Search for a target change in volume per atom among point defects in crystals that contain arsenic

I go through 12 point defects in crystals that contain arsenic one by one, calculating the change in volume per atom with PBEsol in GPAW, until one is within 0.10 % of 1.43 %. Table of distance to the site's neighbours for the candidates, taken from earlier calculations:

```
candidate     crystal structure                      defect  mean distance to neighbours (Å)
Al2In2AsP3                   Pm  Si-doped, cell of 32 atoms                           2.4777
AlGa3In2As6                P3m1                    16.7% Si                           2.4323
In2AsN                     P3m1                      25% Cd                           2.1855
Al2AsP                    P-4m2   S-doped, cell of 32 atoms                           2.4380
NiIrAs                   P4/nmm                      25% Cu                           2.6109
Al3Ga3Sb4As2                 Cm  Sn-doped, cell of 24 atoms                           2.6168
Al5GaAsP5                    Cm                       20% S                           2.4013
Na3AsSe3                  P2_13   S-doped, cell of 28 atoms                           2.2707
AlGa4As5                    R3m  Sn-doped, cell of 30 atoms                           2.6328
InAs                zinc blende                    6.25% Pb                           2.7666
Al2SbAs                   P-4m2   P-doped, cell of 32 atoms                           2.4244
Al3In2As5                  Imm2                      10% Ge                           2.5386
```

For point defects in crystals that contain arsenic, earlier results suggest that the change in volume per atom is mostly larger where the distance to the site's neighbours is larger. I pick candidates on that basis.

The first crystal I calculate is Sn-doped AlGa4As5, with a change in volume per atom of 2.46 %. The result is too high. Next is Al3In2As5 with 10% Ge, with a distance to the site's neighbours of 2.5386 Å, which is smaller. It gives 0.26 %. Linear estimate: a distance to the site's neighbours of about 2.5887 Å. Among the remaining crystals NiIrAs with 25% Cu comes closest at 2.6109 Å. It gives 1.48 %. That is the one. I stop here.